Finding which of the crystals of space group P-62m reach a wanted density

The question is which of 16 crystals of space group P-62m has a density within 0.200 g/cm³ of 1.885 g/cm³. Calculations with PBE in VASP are made for one candidate after another.

The mean atomic mass of each candidate is already known and listed below.

```
candidate  mean atomic mass (u)
MoSe3                     83.22
TiSe3                     71.20
Zr2B3                     42.98
Sr3Bi                    117.96
Sr3Ti2O3                  50.82
Tb3YPb                   154.58
AlRu5                     88.72
Mg2OsS6                   47.91
Al5N                      24.82
InSe5                     84.95
Mg2Si3N3                  21.86
Nb3B5                     41.60
B4N3                      12.18
Sn5As3                   102.29
BeSn2S3                   57.10
P5C                       27.81
```

Within crystals of space group P-62m, earlier results show a trend. Those whose mean atomic mass is higher mostly have a density that is higher. This trend guides which candidate is taken next.

1. The search starts with Sn5As3, which gives 6.630 g/cm³.
2. Since the result lies above the target, a crystal with a lower mean atomic mass is taken next: B4N3, at 12.18 u, which gives 1.835 g/cm³.

This value is within the tolerance. The search thus ends after two runs with this crystal.